The goal: among 10 crystals of space group C222 that contain oxygen, find a band gap of 5.531 eV. Within 0.300 eV is fine. The band gap comes from HSEsol, run in the unnamed plane-wave code, candidate by candidate. Structures first, then these numbers. The structures were relaxed with PBEsol. Here's the mean atomic mass of each candidate. That part is known already.

\begin{tabular}{lr}
\hline
candidate & mean atomic mass (u) \\
\hline
Si2GeO6 & 24.98 \\
ZrHfGe2O8 & 45.25 \\
ZrHfMo2O8 & 49.13 \\
ZrSi2O6 & 27.04 \\
Si4GeSnO12 & 27.54 \\
TiSi2O6 & 22.23 \\
Si2SnO6 & 30.10 \\
ZrHfNb2O8 & 48.63 \\
ZrHfSi2O8 & 37.82 \\
Si2CO6 & 18.24 \\
\hline
\end{tabular}

In crystals of space group C222 that contain oxygen, earlier results link the two the other way round. A higher mean atomic mass mostly means a smaller band gap. We let that steer the choice.

We start with ZrHfNb2O8. Its band gap comes out at 0.000 eV. Below target. Next is ZrSi2O6, whose mean atomic mass is lower, at 27.04 u. We get 6.668 eV. A linear estimate from the last two results says: mean atomic mass near 30.72 u. The nearest candidate left is Si2SnO6, with 30.10 u. Result: 5.078 eV. Linear estimate: a mean atomic mass of about 29.23 u. Closest remaining: Si4GeSnO12, at 27.54 u. Value: 5.431 eV. Target met. Si4GeSnO12 gives 5.431 eV, after four runs in total.